## Selecting from crystals that contain molybdenum by their formation energy

Which of 9 crystals that contain molybdenum has a formation energy of -1.924 eV/atom, within 0.090 eV/atom? We calculate the formation energy for one candidate at a time with PBE in SIESTA 5.4.2.

Before starting, we gather the volumes per atom of the candidates from earlier calculations, as shown in the table below.

| candidate | volume per atom (Å³) |
|---|---|
| NiMo3 (Fm-3m) | 14.73 |
| Ni3MoSi2Ge2 (Pm) | 13.86 |
| NiRu2Mo2Si4 (P3m1) | 15.52 |
| HfMoO5 (C2) | 12.59 |
| MoSiO5 (Amm2) | 11.65 |
| CoMo2 (fluorite) | 15.74 |
| MoSi2 (I4/mmm) | 13.63 |
| Co2NiMo2Si4 (P3m1) | 13.90 |
| WMoC (R3m) | 12.55 |

Earlier results for crystals that contain molybdenum show that those with a larger volume per atom mostly have a higher formation energy, and we use this to guide the choice.

We start with NiRu2Mo2Si4, which gives -0.015 eV/atom.

Too high, so we move to a smaller volume per atom and try WMoC (12.55 Å³). Its result is -0.073 eV/atom.

The result is above the target, so we pick a crystal with a smaller volume per atom. MoSiO5, at 11.65 Å³, gives -1.911 eV/atom.

This crystal meets the target of -1.924 eV/atom within the tolerance, which ends the search after three runs.